Among 14 crystals of three elements, a crystal with a shear modulus of 73.2 GPa, within 3.0 GPa, was sought. The shear modulus was calculated for one candidate at a time with SevenNet-l3i5 in SevenNet.

The mean nearest-neighbour distance of each candidate, taken from earlier calculations, is listed below.

| candidate | mean nearest-neighbour distance (Å) |
|---|---|
| ScGa3O6 (R3) | 1.9628 |
| Hf4ZnPt (C2/m) | 2.8974 |
| Cd4PbS5 (C2/m) | 2.7429 |
| Ba4CaO5 (I4/m) | 2.6010 |
| HfSnO4 (C2/m) | 2.0642 |
| La2ScS3 (Immm) | 2.7521 |
| ScInO3 (Cm) | 2.0822 |
| MgScGe (P6_3/mmc) | 2.7886 |
| AlNiRu2 (Heusler) | 2.5640 |
| Zr2HfN3 (I4/mmm) | 2.2582 |
| Zr3Hf2O10 (C2/m) | 2.2033 |
| NiRuSi (half-Heusler) | 2.3697 |
| Hf2NbO6 (P-3m1) | 2.1908 |
| Al2CuSe4 (spinel) | 2.4572 |

The choice of candidates relied on earlier results for crystals of three elements, in which the shear modulus is mostly lower where the mean nearest-neighbour distance is larger.

Starting with La2ScS3, the shear modulus comes out as 33.7 GPa.

Too low. Moving to a smaller mean nearest-neighbour distance, the next candidate is Al2CuSe4 (2.4572 Å), which yields 20.9 GPa.

Contrary to the expected trend, the result for Al2CuSe4 is further from the target. The mean nearest-neighbour distance is therefore not all that counts. Further candidates were calculated. Since the value falls short of the target, ScGa3O6 was taken next because of its smaller mean nearest-neighbour distance of 1.9628 Å. The result is 73.4 GPa.

This crystal is the one sought, and the search ends after three runs.